The task is to find the biaxial strain in the (001) plane at which the mean nearest-neighbour distance of InWO4 (Cmmm) reaches 1.994 Å, within 0.001 Å, using MS-PBEl calculations in VASP. The available settings were limited to 0, +1, +2 and +3 %.

At +2 %, the first run yields 2.002 Å.

It is known that stretching a crystal usually moves its atoms apart. With the current value too high, this points to 0 %, and the result there is 1.992 Å.

The target lies between the results at 0 % and +2 %, so the next run is at +1 %, between them. It gives 1.997 Å.

Since the target of 1.994 Å falls between the results for 0 % and +1 %, and no setting lies between these two, no run can meet the tolerance. Setting 0 % gives the closest value, 1.992 Å. Interpolating linearly, the target would be reached at about +0.4 %.